Screening crystals of space group R3 for a target bulk modulus

The search covers 12 crystals of space group R3 for a bulk modulus of 154.81 GPa ± 6.00 GPa. Each candidate is calculated separately with PET-OMat-S+D3(BJ) in UPET. The candidates and their volumes per atom, from earlier calculations:

\begin{tabular}{lr}
\hline
candidate & volume per atom (Å³) \\
\hline
AlGa4InSb6 & 29.9 \\
Zr3Ge3N8 & 12.7 \\
SnPbCl6 & 29.4 \\
Bi3SbI12 & 41.7 \\
Li2ZrSO6 & 9.2 \\
TiPbCl6 & 27.6 \\
ZrZnI6 & 36.4 \\
Ge3Sn3N8 & 13.2 \\
VAl3O6 & 9.1 \\
Co4Sb3AsS4 & 15.5 \\
SnPbI6 & 40.9 \\
SnPbBr6 & 34.1 \\
\hline
\end{tabular}

Among crystals of space group R3, a larger volume per atom has mostly gone with a lower bulk modulus in earlier results. The search uses this to choose candidates.

The search starts with Zr3Ge3N8: bulk modulus is 57.52 GPa.

The result is below target. Next is VAl3O6, with a smaller volume per atom of 9.1 Å³, giving 226.69 GPa.

From a straight line through the last two points, the target lies at a volume per atom of roughly 10.6 Å³. Li2ZrSO6, with 9.2 Å³, comes closest and gives 153.77 GPa.

That meets the target within the tolerance. This crystal is the one sought, and the search ends here.